# Finding the strain along [001] under uniaxial stress that gives W2MoO9 (Cmmm) a chosen volume per atom

Using PET-OMat-S in UPET, we determine the strain along [001] under uniaxial stress at which W2MoO9 (Cmmm) attains a volume per atom of 15.296 Å³, to within 0.030 Å³. We compute this quantity only at -1.5, 0, +1.5 and +3 %.

We start at 0 % and obtain 15.498 Å³.

Because stretching a crystal usually gives it more volume and the present value is too high, we choose -1.5 % as the next setting. It gives 15.294 Å³. This result lies within the tolerance, and the search ends.